At which share of Cl replaced by Br does LiCl (rock salt) attain a band gap of 6.4 eV, within a tolerance of 0.1 eV? Calculations with PBEsol in Quantum ESPRESSO 7.5 are used to answer this. Runs can be carried out at 0, 25, 50, 75 and 100 % only.

The search begins at 75 %, where the result is 5.3 eV. Being below the target, this result calls for a second run to show the direction of change. At 25 %, the value is 5.9 eV.

The change was in the correct direction but insufficient. Continuing to 0 % gives 6.3 eV. The result matches the target within the tolerance, and the workflow stops after three runs.